The task is to find the strain along [001] under uniaxial stress at which Fe2Ni2PdPt3 (Pmm2) has a mean nearest-neighbour distance of 2.567 Å, to within 0.001 Å. The answer is sought through EAM calculations in LAMMPS. Calculations are available at the following settings only: -2.4, -1.6, -0.8 and 0 %.

Starting at -1.6 %, one obtains 2.555 Å. The last value was too low, and stretching a crystal usually moves its atoms apart. Accordingly, 0 % is tried next and yields 2.569 Å. The target falls between the results at -1.6 % and 0 %. The setting -0.8 % lies between them, and there the result is 2.562 Å. The search ends without a setting within the tolerance. Neighbouring settings -0.8 % and 0 % give results on either side of 2.567 Å. Of these, 0 % is closer, with 2.569 Å. Interpolating linearly places the target at about -0.23 %.